# Going through crystals of space group Pm to hit a chosen band gap

The question is which of 11 crystals of space group Pm reaches a band gap of 3.5 eV, give or take 0.2 eV. Each candidate gets its own SCAN calculation in VASP 6.6.1. All structures had already been relaxed with r2SCAN before these calculations. The table below gives the mean atomic mass for all candidates, known in advance.

```
candidate      mean atomic mass (u)
GaIn3N4                       58.78
ZrSi4Sn3S2O14                 35.33
HfPt7Si8                     110.55
ZrTiPd2Si4                    58.03
HfSi5N8                       30.78
TiPt7Si8                     102.38
Si5GeN8                       23.22
Si11C                         26.75
ZrPt7Si8                     105.09
Si3Ge3N8                      29.59
Zr3Si4SnS2O14                 33.03
```

For crystals of space group Pm, a higher mean atomic mass has mostly gone with a smaller band gap in earlier results, so that's a useful guide here.

We begin with Si3Ge3N8 and get a band gap of 3.8 eV. Too high. Next is ZrSi4Sn3S2O14, whose mean atomic mass is higher at 35.33 u, and it gives 1.8 eV. Fitting a straight line through the last two results, we'd want a mean atomic mass of roughly 30.45 u. HfSi5N8 comes closest among the rest at 30.78 u. It gives 3.4 eV. That's within the tolerance of the target, so we have found our crystal.